**Selecting by effective electron mass among crystals of space group Amm2**

My question here is which of 11 crystals of space group Amm2 reaches an effective electron mass of 0.18 mₑ, with a tolerance of 0.02 mₑ. I answered it by calculating candidates one after another with PBEsol in the unnamed code.

I begin with the minimum direct gap of the candidates, known from earlier calculations and given in the table below.

| candidate | minimum direct gap (eV) |
|---|---|
| Al4Sb3As | 0.450 |
| NbPb2BiO6 | 1.768 |
| Ba2ZrTiO6 | 3.070 |
| SrCaTi2O6 | 2.466 |
| Ba2ZrGeO6 | 2.479 |
| BaSrZn2S2O2 | 2.368 |
| AlGa2InP4 | 1.310 |
| CsCN | 5.034 |
| Sr2ZrGeO6 | 2.724 |
| Ca2ZrGeO6 | 3.229 |
| Al4SiSnO10 | 3.723 |

Among crystals of space group Amm2, a larger minimum direct gap has mostly gone together with a larger effective electron mass in earlier results, and I let this guide my choice. The first candidate is BaSrZn2S2O2, with an effective electron mass of 0.42 mₑ. Too high. The next choice is therefore AlGa2InP4, with a smaller minimum direct gap of 1.310 eV. Its result is 0.19 mₑ. With this, I have found the crystal sought. The search took two runs.